The aim is to find the pressure at which NiPt2Ge2 (Amm2) has a lattice parameter c of 11.7882 Å to within 0.0080 Å. Each run is a PBE calculation in VASP. Calculations are available only at 0, 2.5, 5 and 7.5 GPa.

The search begins at 2.5 GPa, with a result of 11.8940 Å. Because pressure usually shortens the lattice parameters, a value that is too high points to 5 GPa as the next setting. That run gives 11.8394 Å.

A straight line through the last two results puts the target near 7.3 GPa. We run the nearest available setting, 7.5 GPa, and get 11.7916 Å. This meets the target within the tolerance, which ends the search.